Finding the strain along [1-100] under uniaxial stress that gives MoP (WC type) a chosen density

PET-OMAD-S calculations in UPET are used to find the strain along [1-100] under uniaxial stress at which the density of MoP (WC type) equals 7.459 g/cm³ to within 0.005 g/cm³. Runs are available at -1.5, -0.75, 0, +0.75 and +1.5 % and at no other settings.

We begin at 0 % and obtain 7.486 g/cm³. The value obtained so far is too high. Since stretching a crystal usually lowers its density, the next run uses +1.5 %, which gives 7.436 g/cm³. A straight line through the last two runs reaches the target at about +0.81 %. The nearest available setting is +0.75 %, which gives 7.461 g/cm³. The result is close enough to the target of 7.459 g/cm³, and no further runs are needed.